For SrNbSeO2 (P4/mmm), we searched for the pressure at which the lattice parameter c equals 4.88 Å to within 0.01 Å, using LDA as implemented in SIESTA 5.4.2. The setting can take only the values 0, 5, 10 and 15 GPa, and no other values were available for the calculations.

Starting at 0 GPa, we obtain 5.11 Å. At this point the value is too high. It is known that pressure usually shortens the lattice parameters. Following this, we chose 10 GPa, which gives 4.94 Å.

A straight line through the last two runs reaches the target at about 13.5 GPa. The nearest available setting is 15 GPa, which gives 4.88 Å. The result falls within the tolerance, which completes the search after three runs.